Tuning the band gap of GaInAg2S4 (I-4) by pressure

The task in this entry is to find the pressure at which the band gap of GaInAg2S4 (I-4) comes to 0.733 eV, with a tolerance of 0.006 eV. I use PBE in ABINIT. Only the settings 0, 1, 2 and 4 GPa are open to calculation.

A first calculation at 0 GPa yields 0.606 eV. The first run used a setting at one end of the available range, and its result was too low. Only the settings on one side of it are left, so I run 2 GPa next. It gives 0.671 eV. Drawing a straight line through the two latest results, I expect the target at roughly 3.9 GPa. The nearest setting I can use is 4 GPa. It gives 0.732 eV. The result falls inside the tolerance, and I stop the search at this point.